### Selecting one of the crystals that contain vanadium by its formation energy

The task: find, among 8 crystals that contain vanadium, one with a formation energy of -0.4895 eV/atom, to within 0.0400 eV/atom. Each candidate is calculated separately with PBEsol in Quantum ESPRESSO 7.5. The table below gives the mean atomic mass of all candidates. These values are known beforehand.

| candidate | structure | mean atomic mass (u) |
|---|---|---|
| VGaPt2 | Heusler | 128 |
| LiVS2 | C2/m | 31 |
| TaNb2V3N6 | P-6 | 50 |
| VW2CN2 | P3m1 | 76 |
| TaNbVC3 | I4mm | 60 |
| Li2V3MnO8 | R3m | 25 |
| TaVSe2O2 | Cmmm | 70 |
| Ta3Nb2VN6 | P321 | 72 |

We use a trend from earlier results. In crystals that contain vanadium, the formation energy is mostly higher when the mean atomic mass is higher.

The first candidate is Li2V3MnO8. Its formation energy comes out at -2.2672 eV/atom.

Below the target. Next candidate: VGaPt2, with a higher mean atomic mass of 128 u. Result: -0.3936 eV/atom.

This is too high. So the next crystal should have a lower mean atomic mass. We take VW2CN2, with mean atomic mass 76 u. It gives -0.6023 eV/atom.

The search ends here without a match. The results so far and the search rule place the wanted mean atomic mass between 76 u and 128 u. No untried candidate falls in that range. The closest result is that of VGaPt2, at -0.3936 eV/atom.